Among 12 arsenic-doped crystals that contain oxygen, one with a substitution energy of 8.833 eV, within 0.300 eV, was sought. Each candidate was calculated in turn with PBEsol in the unnamed code.

Before the search, the change in volume per atom of each candidate was already known from earlier calculations:

| candidate | crystal structure | defect | change in volume (%) |
|---|---|---|---|
| Fe2SeO | Cmmm | As-doped, cell of 32 atoms | 2.95 |
| Pt2Bi2O7 | Fd-3m | As-doped, cell of 44 atoms | −0.84 |
| ZnAlNO | Pmc2_1 | As-doped, cell of 32 atoms | 4.87 |
| Ba3ZnN2O | P4/mmm | As-doped, cell of 28 atoms | 4.74 |
| MgSiO3 | Pnma | As-doped, cell of 40 atoms | 6.30 |
| Mg2VO4 | spinel | As-doped, cell of 28 atoms | 5.65 |
| ZrSiO4 | I4_1/a | As-doped, cell of 24 atoms | 7.28 |
| LiNbO2 | P6_3/mmc | As-doped, cell of 32 atoms | 10.77 |
| LiTaO3 | R3c | As-doped, cell of 40 atoms | 2.27 |
| IrO2 | P4_2/mnm | As-doped, cell of 24 atoms | 5.54 |
| CdO | rock salt | As-doped, cell of 32 atoms | 4.32 |
| Ta3NbO10 | Amm2 | As-doped, cell of 28 atoms | −0.58 |

Among arsenic-doped crystals that contain oxygen, a larger change in volume per atom mostly went with a higher substitution energy in earlier results, and the search made use of this.

As-doped Pt2Bi2O7 was taken as the first candidate. Its substitution energy was 0.690 eV. The result was below the target, and the next candidate was chosen with a larger change in volume per atom. This was As-doped ZrSiO4 (7.28 %), which gave 8.960 eV. The search ended here, since this crystal was the one being looked for.